Using LDA in SIESTA, we look for the biaxial strain in the (001) plane at which the mean nearest-neighbour distance of PdBi2 (I4/mmm) comes to 2.9392 Å, with a tolerance of 0.0010 Å. The calculations are possible at -2.4, -1.2, 0, +1.2 and +2.4 % and at no other setting.

At 0 %, our first run yields 2.9424 Å. The current value is too high, and stretching a crystal usually moves its atoms apart. The next setting is therefore -1.2 %. It returns 2.9372 Å. The target of 2.9392 Å lies between the results for -1.2 % and 0 %, two neighbouring settings, but neither result falls within the tolerance. The closest is -1.2 %, with 2.9372 Å. A straight line between the two results reaches the target at about -0.7 %.